We want to know at which biaxial strain in the (111) plane the in-plane stress of CeN (rock salt) comes to −1.925 GPa, allowing a deviation of 0.300 GPa. Calculations with LAK in VASP give the answer. Keep in mind that the settings are fixed in advance. Only -1, -0.5, +0.5 and +1 % can be used.

We start at +1 %. This gives 2.679 GPa. We know that more stretching needs more tensile stress. With the current value too high, this points to −0.5 % as the next setting, which gives −1.399 GPa.

Since the last step fell short of the target, we go on to −1 %. The result is −2.797 GPa. The search ends without a match. Between −1 % and −0.5 % the result passes −1.925 GPa, yet both values stay outside the tolerance. The best available choice is −0.5 %, which gives −1.399 GPa. A linear estimate places the target at about −0.69 %.